**Matching a wanted Debye temperature within a set of crystals of space group P1**

Among 16 crystals of space group P1, one was sought whose Debye temperature came to 488.7 K, to within 20.0 K. The candidates were calculated one by one with PET-OMat-S, using UPET 0.3.1. Before the search, the mean atomic mass of every candidate was available. These values are listed in the table that follows.

| candidate | mean atomic mass (u) |
|---|---|
| Zn4Hg5Te6S3 | 118.12 |
| Al2In4As5P | 76.57 |
| MgZnCd2Se4 | 78.80 |
| Al3In2BN6 | 33.79 |
| Al2Ga2Se3S3 | 52.65 |
| Zn4SiGe2SnN8 | 41.60 |
| Al2TeSe2 | 67.90 |
| Y2Ga9InN12 | 45.34 |
| Al4Sb2AsP | 57.17 |
| Hg4TeSeS2 | 134.13 |
| CuAg2HgAs2S6 | 68.51 |
| AlGaBiP | 84.16 |
| MgZnGeSnN4 | 42.13 |
| HfTiV2O8 | 38.02 |
| Li2CuWMoO8 | 37.32 |
| Li2AlInSeS3 | 41.35 |

The selection was guided by earlier results for crystals of space group P1, in which the Debye temperature was mostly lower where the mean atomic mass was higher. The search began with HfTiV2O8, which gave 611.6 K. This was too high, so a crystal with a higher mean atomic mass was taken next: Al4Sb2AsP, whose mean atomic mass was 57.17 u. It gave 344.5 K. A linear estimate from the last two results placed the target near a mean atomic mass of 46.83 u. The closest remaining candidate was Y2Ga9InN12, with 45.34 u, which gave 485.3 K. With this, the crystal in question had been found, and the search concluded.